# Selection of crystals that contain oxygen by effective electron mass

Which of 13 crystals that contain oxygen has an effective electron mass of 0.14 mₑ, within 0.02 mₑ? The effective electron mass is calculated for one candidate at a time with PBEsol in FLEUR. Structures had previously been relaxed with PBE. From earlier calculations, the candidates have the following minimum direct gaps.

```
candidate     structure  minimum direct gap (eV)
LaScO3             P3m1                      3.6
MgZn2CdO4          P3m1                      0.4
HfTiO4            I-4m2                      2.4
CuScO2             P3m1                      1.3
Li2O       antifluorite                      5.1
ScInO3         P6_3/mmc                      2.1
HfSnO4             Cmmm                      2.1
GaInO3         P6_3/mmc                      1.4
CsLi6BiO6          R-3m                      1.4
YAlO3               R32                      4.1
Y2O3               R-3c                      4.5
NaBiO2             R-3m                      1.5
ScTaGe2O6         Fm-3m                      1.6
```

In earlier results for crystals that contain oxygen, those with a larger minimum direct gap mostly showed a larger effective electron mass. Candidates are chosen with this in mind.

YAlO3 is taken first and gives 0.46 mₑ.

To lower the result, ScInO3, with a smaller minimum direct gap of 2.1 eV, is calculated next: 0.28 mₑ.

From the last two results, a linear estimate gives a minimum direct gap of about 0.5 eV. The closest candidate left is MgZn2CdO4 (0.4 eV), which gives 0.14 mₑ.

This meets the target of 0.14 mₑ within the tolerance, so the crystal is the one looked for.